It was to be determined at which share of F replaced by Cl the band gap of AlF3 (ReO3 type) comes to 4.43 eV within 0.40 eV. Calculations were performed with SIESTA at the vdW-DF-cx level. Prior to these calculations, the structures were relaxed with r2SCAN. Only the settings 0, 16.7, 50, 83.3 and 100 % can be used for the runs.

The starting point was 50 %, for which 2.11 eV was found. With the value below the target and only one run available, a second point was required. At 100 %, 0.54 eV was obtained.

As the last step was in the wrong direction, 16.7 %, on the other side, was tried next. The result was 4.51 eV. The target of 4.43 eV is thus met within the tolerance, and the search is ended after three runs. Interpolation between the runs places the exact target of 4.43 eV at about 17.8 %.